Among 10 crystals of space group Cmmm, I looked for one with a degree of spin polarisation near the Fermi level of 80 % to within 1 %. The calculations were done with revTPSS in VASP, one candidate at a time. Before these calculations, the structures had been relaxed with PBEsol.

The table below gives the known mean atomic mass of each candidate.

```
candidate	mean atomic mass (u)
Co2NiPt	93
NbVO4	35
FeCo3	58
InCo2Ni	73
Co2NiPd	71
CoAg	83
FeNi3	58
Ni3Pd	71
Co2NiCu	60
MgCuF4	27
```

In earlier results for crystals of space group Cmmm, the ones with a higher mean atomic mass were mostly the ones whose degree of spin polarisation near the Fermi level was lower, and that guided the order of the search. Starting with Co2NiPd, the result was 70 %. Too low, so the search moved to a lower mean atomic mass. The next candidate, FeCo3 with 58 u, gave 65 %. Against the rule of thumb, FeCo3 took the result further from the target. So the mean atomic mass is only part of the picture, and the search continues. Since the result is below the target, I moved to a lower mean atomic mass and took MgCuF4 (27 u), which gave 100 %. Since the result is above the target, I moved to a higher mean atomic mass and took NbVO4 (35 u), which gave 80 %. That matches the target of 80 % within the tolerance, so this is the crystal I was looking for. It took four runs to find it.